The question is at which thickness of a film with (10-10) faces the minimum direct gap of ZnO (wurtzite) reaches 2.726 eV, within 0.030 eV. Calculations with HSE06@PBE in GPAW 26.7.0 provide the answer. The atomic positions and cell shapes had been optimized beforehand with PBEsol. Calculations are available only at 5.6, 8.4, 11.2 and 14 Å, so the search is confined to these settings.

The first calculation, at 11.2 Å, gives 2.585 eV.

This is too low, and a single run does not show in which direction to move, so a second calculation is made at 5.6 Å. It gives 3.020 eV.

As the target lies between the results for 5.6 Å and 11.2 Å, the intermediate setting 8.4 Å was calculated, with the result 2.710 eV.

That result falls within the tolerance, which brought the search to an end.